Here we search for the strain along [001] under uniaxial stress that gives BN (zinc blende) a density of 3.476 g/cm³, within 0.004 g/cm³, using r2SCAN in the unnamed plane-wave code. Only the settings 0, +1.2, +2.4 and +3.6 % are available for runs.

At 0 %, the first result is 3.505 g/cm³.

The value is too high. Since stretching a crystal usually lowers its density, the next setting to try is +2.4 %, which gives 3.449 g/cm³.

A linear estimate from the last two runs points to about +1.2 %, so we run at +1.2 %, the closest setting, and get 3.477 g/cm³.

That is close enough to 3.476 g/cm³, so we stop.